Among 12 crystals that contain silicon, we look for a band gap of 5.184 eV, give or take 0.100 eV. The candidates are calculated one after another using WC in GPAW. Before these calculations, all structures had been relaxed with HSE06.

Here are the candidates together with their known mean atomic mass.

\begin{tabular}{lrr}
\hline
candidate & structure & mean atomic mass (u) \\
\hline
ZnSiAsP & I2\_12\_12\_1 & 49.8 \\
Ca2SiSnP4 & I-4 & 43.9 \\
ZrSiSe4 & I4\_1/amd & 72.5 \\
Cu2HgSiS4 & I-42m & 60.5 \\
LuSiO & R-3m & 73.0 \\
GaSiO3 & P-31m & 29.2 \\
AlSiP3 & Pnma & 29.6 \\
Zr2TiSiO8 & Cmm2 & 32.2 \\
SiGeO4 & I-4 & 27.5 \\
ZrSiS4 & I4\_1/amd & 41.3 \\
Si3Sn3N8 & C2 & 39.5 \\
ZnSiAsP & P-4 & 49.8 \\
\hline
\end{tabular}

Among crystals that contain silicon, a higher mean atomic mass has mostly gone with a smaller band gap in earlier results, which helps us decide what to try.

1. For Ca2SiSnP4, the first candidate, we obtain 1.338 eV.
2. Too low. We move to SiGeO4, whose mean atomic mass is lower at 27.5 u, and get 5.242 eV.

This crystal is the one we were looking for, and the search stops here.